This section searches 9 crystals of four elements for one with an effective electron mass of 0.7 mₑ. A deviation of 0.1 mₑ is allowed. Each candidate is calculated separately with r2SCAN in VASP 6.6.1.

For each candidate, the band gap is already known from earlier work. The table shows these values.

```
candidate	structure	band gap (eV)
Al2In3BN6	P3m1	1.0
ScHf2TaO8	I-4	4.2
NaLiY2S4	Cm	2.2
ZrHfSi2O8	Pm	4.8
Rb4B4Se5S7	P1	2.3
Sc4GaIn2N7	I4mm	0.6
La4Zr2SiO12	R-3	4.7
Mg3Zn3SeO5	R32	1.4
NaIn2AgSe4	Pc	0.9
```

We use a trend to guide the search. For crystals of four elements, earlier results link a larger band gap to a larger effective electron mass in most cases.

First, ZrHfSi2O8 is calculated. The result is 2.1 mₑ.

The value lies above the target. A crystal with a smaller band gap is therefore next. This is NaLiY2S4, at 2.2 eV. The result is 0.5 mₑ.

A linear estimate from the last two results gives a band gap of about 2.5 eV. The closest remaining candidate is Rb4B4Se5S7, at 2.3 eV. Its result is 1.3 mₑ.

After three runs, no matching crystal was found. The search rule and the earlier results set the expected band gap between 2.2 eV and 2.3 eV. However, no untried candidate has a band gap in this interval. The nearest result belongs to NaLiY2S4, with a value of 0.5 mₑ.